Target ionisation energy of CrClO (single layer) and the corresponding biaxial strain in its plane

For CrClO (single layer), the biaxial strain in its plane that brings the ionisation energy to 5.812 eV within 0.010 eV was sought through calculations with revPBE in PySCF 2.15.1. Before the present calculations, all structures had been relaxed using PBEsol. Runs are restricted to the settings 0, +0.8, +1.6 and +2.4 %.

The search was begun at 0 %, where 5.594 eV was obtained. Since the first run, at the outermost setting, gave too low a value, only one direction was left open. Accordingly, +0.8 % was examined next, and 5.669 eV was obtained. By a linear estimate, the target is reached at about +2.33 %. The run at the nearest setting, +2.4 %, yielded 5.815 eV. The value agrees with the target of 5.812 eV within the tolerance, and the search was therefore stopped after three runs.